# A search of crystals that contain carbon for a prescribed formation energy

One of 12 crystals that contain carbon is to be identified whose formation energy comes to 0.164 eV/atom, within 0.040 eV/atom. The candidates are calculated in turn with MACE-MPA-0 in MACE. For each candidate, the table below gives the volume per atom obtained in previous calculations.

```
candidate          volume per atom (Å³)
Si6Ge7Pb2C (P3m1)                  22.5
HfTi2Nb3CN5 (Cm)                   10.7
Si4GeC3 (Amm2)                     12.9
SrNb3C6 (R3m)                      12.7
Si4GeSnC2 (Pm)                     16.8
Cr3C2 (Pnma)                        8.6
Si3GeC2 (Imm2)                     13.3
Si2GeSnC (Cm)                      18.4
TiMoC2 (P4/mmm)                    10.3
VGaGeC (P3m1)                      15.4
Si3Ge2SnC2 (Cm)                    16.2
LuNiBC (P4/nmm)                    11.4
```

For crystals that contain carbon, previous calculations indicate that the formation energy is mostly higher where the volume per atom is larger. The candidates are selected on this basis. The search begins with HfTi2Nb3CN5. Its formation energy is -1.314 eV/atom. The value lies below the target. Choosing a larger volume per atom, the next candidate is Si6Ge7Pb2C at 22.5 Å³, giving 0.281 eV/atom. The value lies above the target. Choosing a smaller volume per atom, the next candidate is Si2GeSnC at 18.4 Å³, giving 0.298 eV/atom. The rule of thumb fails for Si2GeSnC, whose result moved away from the target. Factors other than the volume per atom evidently contribute, and further candidates are examined. Being above the target, the result points to a crystal with a smaller volume per atom. For Si3Ge2SnC2, with 16.2 Å³, the calculation gives 0.228 eV/atom. A straight line through the two latest results reaches the target at a volume per atom near 14.2 Å³. With 13.3 Å³, Si3GeC2 is the nearest remaining candidate and gives 0.125 eV/atom. This crystal is therefore the one sought, and the search ends.